# Finding the strain along [0001] under uniaxial stress that gives Zn4Te3Se (R3m) a chosen band gap

The question for Zn4Te3Se (R3m) is at which strain along [0001] under uniaxial stress its band gap reaches 0.67 eV, within 0.01 eV. We answer it with PBEsol+D3 calculations in SIESTA. Before these calculations, the structures were relaxed with a different method, PBE. It is worth keeping in mind that the runs are limited to a fixed set of settings, namely -1.5, -0.75, 0, +0.75 and +1.5 %.

We start at 0 % and obtain 0.71 eV. The result is too high, but from one point we cannot yet see the direction. A second run at -0.75 % gives 0.74 eV. From a straight line through the two latest points, the target should lie near +1.00 %. The closest setting available, +0.75 %, yields 0.68 eV. This agrees with the target within the tolerance, which concludes the search.